Finding the biaxial strain in the (010) plane that gives ReMo3S8 (Pmm2) a chosen in-plane stress

Runs with r2SCAN+D3(BJ) in VASP 6.6.1 are used to find the biaxial strain in the (010) plane that brings the in-plane stress of ReMo3S8 (Pmm2) to 1.7 GPa, within 0.4 GPa. The choice is limited to -1.6, -0.8, +0.8 and +1.6 %, since runs are possible only there.

The first run, at +1.6 %, gives 3.1 GPa. -0.8 % comes next and gives -1.9 GPa. It was chosen because the value so far is too high and more stretching needs more tensile stress. By a straight line through the last two points the target lies at about +0.93 %. The run at +0.8 %, nearest to it, gives 1.7 GPa. That lies close enough to the target of 1.7 GPa, and the search stops here.